The search covers 13 crystals that contain tellurium, and ends when a candidate with a Young's modulus of 63.80 GPa, within 3.00 GPa, is found. Each PBE+D3(BJ) calculation is done in VASP 6.6.1. Earlier calculations give the following volume per atom for the candidates:

| candidate | structure | volume per atom (Å³) |
|---|---|---|
| Te2S | C2 | 27.6 |
| ReMoTe2S2 | P3m1 | 20.0 |
| LaScTe3 | P3m1 | 37.9 |
| ZrGeTe | P4/nmm | 21.1 |
| Sb2Te3 | Pnma | 31.6 |
| Sb4Te5Se | C2/m | 30.6 |
| WTeS | R3m | 20.3 |
| GaIn3Te4 | Pm | 33.7 |
| SnBi2Sb2Te7 | P-3m1 | 32.3 |
| As2Te2ICl | P3m1 | 28.5 |
| PtTe2 | CdI2 type | 24.1 |
| LaBiTe2O | P4/nmm | 28.6 |
| HfTeS | R3m | 25.7 |

The choice is guided by earlier results for crystals that contain tellurium: in these, the Young's modulus is mostly lower where the volume per atom is larger.

1. The first candidate is ZrGeTe, with a Young's modulus of 159.76 GPa.
2. The value is above the target. The next candidate has a larger volume per atom: GaIn3Te4, at 33.7 Å³, which gives 36.62 GPa.
3. The last two results, joined by a straight line, reach the target at a volume per atom of approximately 30.9 Å³. The next candidate is therefore Sb4Te5Se (30.6 Å³), giving 62.24 GPa.

This crystal is therefore the one that was looked for, and no further candidates need checking.